At what strain along [100] under uniaxial stress does the minimum direct gap of Na4SeSO8 (F222) reach 4.70 eV, to within 0.01 eV? This is answered with a series of r2SCAN calculations in VASP. Calculations can be carried out only at -3.6, -2.4, -1.2 and 0 %, so any answer is restricted to these settings.

We start at 0 %, which gives 4.67 eV. With the first run at the limit of the range giving too low a value, the remaining settings all lie on one side of it. Of these, -1.2 % is taken next. The result is 4.70 eV. That is within the tolerance of the target value, and no further runs are needed.